Which of 12 crystals that contain tin has a minimum direct gap of 0.91 eV, within 0.10 eV? The minimum direct gap is calculated for one candidate at a time with SCAN in GPAW. All calculations start from structures relaxed with r2SCAN. The candidates and their known mean atomic mass are as follows:

```json
[
  {"candidate": "BaZr2SnO6 (I-42m)", "mean atomic mass (u)": 53.45},
  {"candidate": "Ag3SnP7 (P2_1/m)", "mean atomic mass (u)": 59.92},
  {"candidate": "Ti2SiSnO8 (Imm2)", "mean atomic mass (u)": 30.88},
  {"candidate": "KSn2Br5 (I4/mcm)", "mean atomic mass (u)": 84.50},
  {"candidate": "GeSn3Se4 (R3m)", "mean atomic mass (u)": 93.08},
  {"candidate": "Si2GeSn (P-4m2)", "mean atomic mass (u)": 61.88},
  {"candidate": "SiSn (P3m1)", "mean atomic mass (u)": 73.40},
  {"candidate": "GeSnSe2 (Cmc2_1)", "mean atomic mass (u)": 87.32},
  {"candidate": "HfTiSn2O6 (Fm-3m)", "mean atomic mass (u)": 55.98},
  {"candidate": "SnO2 (rutile)", "mean atomic mass (u)": 50.24},
  {"candidate": "Cs2SnF6 (Fm-3m)", "mean atomic mass (u)": 55.39},
  {"candidate": "SiSn (P-6m2)", "mean atomic mass (u)": 73.40}
]
```

For crystals that contain tin, earlier results link mean atomic mass and minimum direct gap. A higher mean atomic mass usually comes with a smaller minimum direct gap. The next candidate is chosen on this basis.

The first candidate is Si2GeSn. Its minimum direct gap comes out at 0.49 eV.

Since this falls short of the target, the search moves to a lower mean atomic mass. HfTiSn2O6 has 55.98 u and gives 2.16 eV.

By a straight line through the last two results, the target lies near a mean atomic mass of 60.40 u. Ag3SnP7 comes closest among the rest (59.92 u) and gives 0.86 eV.

This crystal matches the target. The search ends after three runs.